We searched for the thickness of a film with (100) faces that gave Fe2As (P4/nmm) a net spin moment per atom of 1.62 μB, within 0.01 μB. The calculations used PBE in VASP 6.6.1. Runs were possible only at 3.7, 5.5, 7.3 and 9.2 Å.

At 5.5 Å, the first run gave 1.60 μB.

This was too low. With one run only, the direction was unknown. A run at 9.2 Å gave 1.43 μB.

The direction was wrong. We tried 3.7 Å instead, on the opposite side. The value was 1.62 μB.

That fell within the tolerance. No further run was needed.

For reference, every run is listed below in the order it was made.

| thickness (Å) | net moment per atom (μB) |
|---|---|
| 5.5 | 1.60 |
| 9.2 | 1.43 |
| 3.7 | 1.62 |